Finding the pressure that gives Pr3BePSe4 (P-43m) the mean nearest-neighbour distance I want

To find the pressure at which Pr3BePSe4 (P-43m) has a mean nearest-neighbour distance of 2.512 Å (within 0.002 Å), I ran a series of MACE-MPA-0 calculations with MACE 0.3.16. The choice is restricted to 0, 1, 2 and 3 GPa, since those are the only settings at which runs can be made.

The search begins at 0 GPa, which gives 2.538 Å. Because pressure usually brings the atoms closer together, a result that is too high points toward 1 GPa. Running that setting gives 2.524 Å.

A linear estimate from the last two results points to roughly 1.9 GPa. Running at 2 GPa, the nearest setting to that, gives 2.512 Å. That meets the target within the tolerance, so we can stop here.